### Target Poisson's ratio of MgTiO3 (R-3) and the corresponding pressure

At what pressure does MgTiO3 (R-3) have a Poisson's ratio of 0.297, within 0.001? This is determined by calculation, using PET-OMAD-S in UPET. Only the settings 0, 2.5, 5 and 7.5 GPa are available for calculation.

A first calculation at 0 GPa yields 0.279. Because the first setting was at the edge of the range and its value was too low, the remaining settings all lie in one direction. 2.5 GPa follows and returns 0.285. Drawing a straight line through the two most recent results puts the target near 7.5 GPa. At 7.5 GPa, the closest available setting, the result is 0.298. The value falls within tolerance, which concludes the search after three runs.

The table below lists each run in turn, from first to last.

```
pressure (GPa)  Poisson's ratio
0                         0.279
2.5                       0.285
7.5                       0.298
```